Our question concerns BaLaPbPO6 (F-43m): which biaxial strain in the (001) plane yields a density of 7.08 g/cm³ within 0.01 g/cm³? We proceed by running CHGNet 0.3.0 calculations in the chgnet package. Calculations are available only at 0, +1, +2 and +3 %, so the answer has to be one of these settings.

The search opens with a run at 0 %, which gives 7.22 g/cm³. Because stretching a crystal usually lowers its density and the current value is too high, the search moves to +1 %. The result there is 7.15 g/cm³. The linear estimate from the last two runs is about +2.0 %. The nearest setting we can use is +2 %, giving 7.08 g/cm³. Since this is within the tolerance of the target value, the search is complete after three runs.

The runs described above are listed below in the order in which they were carried out.

| strain (%) | density (g/cm³) |
|---|---|
| 0 | 7.22 |
| 1 | 7.15 |
| 2 | 7.08 |